At which pressure does the volume per atom of BaSnO3 (R-3) come to 16.426 Å³, within 0.100 Å³? I answered this with mBEEF calculations in VASP. The settings are limited to 0, 5, 10, 15 and 20 GPa, so any run has to use one of them.

At 20 GPa, the first run gave 13.910 Å³. The current value is too low. Pressure lowers the volume per atom, so I chose 15 GPa as the next setting. It gave 14.420 Å³. Drawing a straight line through the last two results, I expected the target near −4.7 GPa. The closest setting I could use was 0 GPa, which gave 16.406 Å³. Since this lies within the tolerance, no further runs were needed. The search took three runs in total.